## Finding the strain along [110] under uniaxial stress that gives HfO2 (P4_2/nmc) the wanted minimum optical phonon frequency

At which strain along [110] under uniaxial stress does the minimum optical phonon frequency of HfO2 (P4_2/nmc) come to 84.92 cm⁻¹, within 2.00 cm⁻¹? Calculations with PBEsol in the unnamed code answer this. Only the settings -1, 0, +1 and +2 % can be used for the calculations.

We start at 0 %, which gives 78.07 cm⁻¹.

Since the result is too low and the direction is not known from a single run, we try −1 %. This gives 83.83 cm⁻¹. That result is close enough to 84.92 cm⁻¹, and the search stops.